The task is to find which of 10 crystals that contain cadmium has a minimum direct gap of 0.688 eV, within 0.100 eV. We shall calculate the minimum direct gap with PBEsol in GPAW, taking one candidate after another. Note for beginners: the structures were not relaxed with the same method. That step was done beforehand with LDA. We can make use of the mean atomic mass, which is known for every candidate and given in this table.

```
candidate           mean atomic mass (u)
CdTe (zinc blende)                 120.0
Cd2TeSe (P3m1)                     107.8
Mg6ZnCdO8 (Cmmm)                    28.2
Mg6ZnCdSe8 (Cmmm)                   59.7
MgZn2CdO4 (Pm)                      41.4
Be3CdSe3S (R3m)                     51.1
ZnCdSeS (P3m1)                      72.2
ZnCdF4 (Cmmm)                       42.3
ZnCd3Te2Se2 (Cmm2)                 102.0
Zn3CdSe3S (R3m)                     72.2
```

For crystals that contain cadmium, earlier results suggest that the minimum direct gap is mostly smaller where the mean atomic mass is higher. This is our guide in choosing the next candidate.

The search starts with Be3CdSe3S, for which we obtain 2.699 eV. That is too high, so we pick a crystal with a higher mean atomic mass: CdTe, whose mean atomic mass is 120.0 u. It gives 0.738 eV. With 0.738 eV, CdTe is close enough to 0.688 eV, so we can stop here.